Goal: find the biaxial strain in the (100) plane at which Ce2InCoAg (Pmc2_1) has a density of 8.305 g/cm³ (±0.010 g/cm³). All runs used PBE in VASP 6.6.1. Runs are only available at -2, -1, 0, +1 and +2 %.

At 0 % the result is 8.178 g/cm³.

The value is too low, and since stretching a crystal usually lowers its density, the next run uses −1 %. It gives 8.243 g/cm³.

Drawing a straight line through the last two results gives about −2.0 %. At −2 %, the closest setting, the result is 8.311 g/cm³.

That is within the tolerance, so the search stops here.